# Search of chlorine-doped crystals by substitution energy

Among 8 chlorine-doped crystals, which one has a substitution energy of 6.6 eV, within 0.2 eV? Calculations with SevenNet-l3i5 in SevenNet check one candidate at a time. The table below gives the distance to the site's neighbours for each candidate. The values come from earlier calculations.

| candidate | crystal structure | defect | mean distance to neighbours (Å) |
|---|---|---|---|
| ZnCuO2 | P3m1 | Cl-doped, cell of 36 atoms | 2.432 |
| Cd2SeS | P3m1 | Cl-doped, cell of 36 atoms | 2.841 |
| Zr2CN | P4/mmm | Cl-doped, cell of 32 atoms | 2.529 |
| TaNbC2 | P-3m1 | Cl-doped, cell of 32 atoms | 2.379 |
| Ca2GeO4 | P2_1/c | Cl-doped, cell of 28 atoms | 2.401 |
| TaNbO5 | Pm | Cl-doped, cell of 28 atoms | 2.426 |
| Al2O3 | R-3c | Cl-doped, cell of 40 atoms | 2.211 |
| Mg4ZnO5 | R-3m | Cl-doped, cell of 40 atoms | 2.372 |

The rule for chlorine-doped crystals is simple. A larger distance to the site's neighbours mostly comes with a lower substitution energy. So distance to the site's neighbours guides the search.

Cl-doped Ca2GeO4 is calculated first. Its substitution energy is 3.1 eV.

That is too low. So a crystal with a smaller distance to the site's neighbours is next: Cl-doped Al2O3, with 2.211 Å. It gives 6.7 eV.

This is the crystal we were looking for.